Identifying a crystal with a given band gap among crystals that contain zinc

Using r2SCAN in Quantum ESPRESSO 7.5, we calculated the band gap for one candidate at a time in order to find which of 12 crystals that contain zinc reaches 0.86 eV within 0.10 eV. The structures were not relaxed in this step but had already been optimised with PBE.

Below, the candidates are listed together with their previously known mean atomic mass.

```
candidate	structure	mean atomic mass (u)
ZnCuO2	P4/mmm	40.23
Zn2CdHgS4	P3m1	71.50
ZnAl	R-3m	46.18
Mg3ZnO4	Pm-3m	25.29
Zn4SO3	P-43m	42.70
CaZnCdS3	P3m1	52.34
Y2ZnRh	P4/mmm	86.53
Zn2NiPd	P4/mmm	73.97
Mg3Zn2O5	R-3m	28.37
La2TiZnO6	R-3	48.71
Mg3ZnO4	Cmmm	25.29
ZnS	rock salt	48.72
```

For crystals that contain zinc, previous calculations indicate that those with a higher mean atomic mass mostly have a smaller band gap, and the next candidate was chosen on this basis. Mg3ZnO4 (Cmmm) was calculated first, with a band gap of 3.91 eV. To lower the value, a candidate with a higher mean atomic mass was selected. Zn2CdHgS4, with 71.50 u, gave 0.94 eV. Zn2CdHgS4, at 0.94 eV, fulfils the criterion, and the search concluded after two runs.